We sought the biaxial strain in the (001) plane at which the minimum direct gap of Mg5Cd2O7 (C2/m) reaches 2.625 eV, within 0.010 eV, using PBE+D3(BJ) calculations in GPAW 26.7.0. All calculations were performed on structures relaxed beforehand with PBEsol. Only the settings -3, -2, -1 and 0 % are accessible in the present set of runs.

A first calculation at 0 % results in 2.485 eV.

-2 % was tried next, because the first run, made at the end of the range of settings, gave a value that was too low and left candidates on one side only. It gave 2.623 eV. The result agrees with the target of 2.625 eV within the tolerance, so the search stopped here.